The aim was to find, among 11 crystals that contain germanium, one whose effective hole mass is 0.601 mₑ to within 0.050 mₑ, calculating candidates one after another with LDA in GPAW. The geometries used here come from earlier relaxations with rev-vdW-DF2. Earlier calculations provide the band gap for the candidates, as summarised in the table.

<table>
<tr><th>candidate</th><th>structure</th><th>band gap (eV)</th></tr>
<tr><td>YGeSb3Te7</td><td>P3m1</td><td>0.388</td></tr>
<tr><td>Ge2Bi3SbTe8</td><td>Pm</td><td>0.395</td></tr>
<tr><td>Zn2Ge3Sn3O8</td><td>P4mm</td><td>0.837</td></tr>
<tr><td>GeSnPb2S4</td><td>Pm</td><td>0.666</td></tr>
<tr><td>GeSnO2</td><td>Cmc2_1</td><td>1.433</td></tr>
<tr><td>ZnGeO2</td><td>C2/m</td><td>0.827</td></tr>
<tr><td>BaGeF4</td><td>P4/nmm</td><td>3.821</td></tr>
<tr><td>Y2Ge2Te5</td><td>P-3m1</td><td>0.864</td></tr>
<tr><td>Ge3SnO4</td><td>Pm</td><td>0.940</td></tr>
<tr><td>GeSnPCl</td><td>Pmn2_1</td><td>0.921</td></tr>
<tr><td>Ge4TeSeS2</td><td>Pc</td><td>0.565</td></tr>
</table>

The choice is guided by earlier results for crystals that contain germanium, in which a larger band gap mostly came with a larger effective hole mass.

1. The first candidate is Ge2Bi3SbTe8, whose effective hole mass comes out as 0.082 mₑ.
2. As this falls short of the target, we moved to GeSnO2, a crystal with a larger band gap (1.433 eV), which gives 0.987 mₑ.
3. Joining the last two results by a straight line suggests a band gap of roughly 0.990 eV. The closest remaining candidate is Ge3SnO4, at 0.940 eV, which yields 0.579 mₑ.

That is close enough to the target, 0.601 mₑ, and the search ends with this crystal after three runs.